At which biaxial strain in the (111) plane does the maximum zone-centre phonon frequency without LO shift of BaB6 (Pm-3m) reach 1067.20 cm⁻¹, within 5.00 cm⁻¹? We answer this with AM05 calculations in VASP 6.6.1. The accessible settings are restricted to -1.5, 0, +1.5 and +3 %.

The first run, at +1.5 %, gives 1106.48 cm⁻¹.
A second point is needed, as the value is too high and its trend unknown. At -1.5 %, it is 1175.39 cm⁻¹.
The last two results, joined by a straight line, meet the target near +3.2 %. At +3 %, the closest available setting, the value is 1067.43 cm⁻¹.
This meets the target of 1067.20 cm⁻¹ within tolerance, ending the search after three runs.